# Mg3Zn3W2N8 (Pm): setting the volume per atom by changing the biaxial strain in the (001) plane

For Mg3Zn3W2N8 (Pm), the biaxial strain in the (001) plane is changed until the volume per atom is 13.39 Å³, within 0.03 Å³. All runs are done with SevenNet-l3i5 in SevenNet 0.13.0. Only the values -1.5, 0, +1.5 and +3 % can be sampled in the calculations.

The first run, at 0 %, gives 12.99 Å³. The value so far is too low. We know that stretching a crystal usually gives it more volume. The next run therefore used +3 %. It gave 13.39 Å³. This value is close enough to the target. The search is complete after two runs.